This section searches 11 sheets that contain indium for a band gap of 0.525 eV, within 0.050 eV. Calculations are done individually with CP2K, using LDA. Values of mean nearest-neighbour distance for each candidate, from earlier calculations, are listed below.

```
candidate	form	mean nearest-neighbour distance (Å)
In3Te4	2 layers	2.91
In2TeSe	3 layers	2.72
GaInTe2	single layer	2.66
GaInSe2	4 layers	2.54
In2GeTe4	single layer	2.87
In2TeSeS	single layer	2.69
InBiSe3	single layer	2.74
Ga5InS6	single layer	2.33
ScInSb2Te6	single layer	2.89
InGeBiTe4	single layer	2.94
InSb	single layer	2.94
```

The selection uses a trend from earlier results for sheets that contain indium: where the mean nearest-neighbour distance is larger, the band gap is mostly smaller. The search starts with In3Te4, which gives 0.000 eV. Too low. Moving to a smaller mean nearest-neighbour distance, the next run is InBiSe3 (mean nearest-neighbour distance 2.74 Å), with a result of 0.441 eV. A linear estimate from the last two results gives a mean nearest-neighbour distance of roughly 2.71 Å. The closest remaining candidate is In2TeSe (2.72 Å), with a result of 0.525 eV. This is the required crystal. The search is complete after three runs.